Crystals that contain copper screened for a given formation energy

This search went through 12 crystals that contain copper to find one with a formation energy of −1.08 eV/atom, within 0.07 eV/atom, with the formation energy obtained for each candidate in turn from PBE calculations in VASP 6.6.1. Earlier calculations had given the mean nearest-neighbour distance for every candidate. The values were as follows.

| candidate | structure | mean nearest-neighbour distance (Å) |
|---|---|---|
| HfCu | CsCl type | 2.8034 |
| Cu3Pd7 | C2 | 2.6783 |
| CoNi2Cu3 | Pmmm | 2.4929 |
| CuRh | Cmmm | 2.5854 |
| Co4CuRu | C2/m | 2.4996 |
| Cu3Pd | P4/mmm | 2.6257 |
| CaCu3Ru4O12 | Im-3 | 1.9875 |
| BaYCuAgO5 | P4mm | 2.1608 |
| CdCu2O3 | P3m1 | 2.0051 |
| BaSrCu4B4O12 | I422 | 1.6080 |
| CoCu2Pt | Cmmm | 2.5904 |
| In2Cu2AgAu | P-6m2 | 2.7134 |

Previous results for crystals that contain copper pointed to a higher formation energy in those with a larger mean nearest-neighbour distance, and this served as the guide for the search.

First, Co4CuRu was calculated, giving a formation energy of 0.15 eV/atom. Since the value was too high, the next candidate had a smaller mean nearest-neighbour distance. This was CdCu2O3, with a mean nearest-neighbour distance of 2.0051 Å, and it gave −0.55 eV/atom. A linear estimate from the last two results placed the target near a mean nearest-neighbour distance of 1.6307 Å. The closest remaining candidate was BaSrCu4B4O12 (1.6080 Å), which gave −1.91 eV/atom. Drawing a straight line through the last two results gave a mean nearest-neighbour distance of about 1.8503 Å for the target. We chose CaCu3Ru4O12, whose mean nearest-neighbour distance of 1.9875 Å was nearest among those left, and obtained −1.09 eV/atom. That result matched −1.08 eV/atom within the tolerance, so the search stopped after four runs.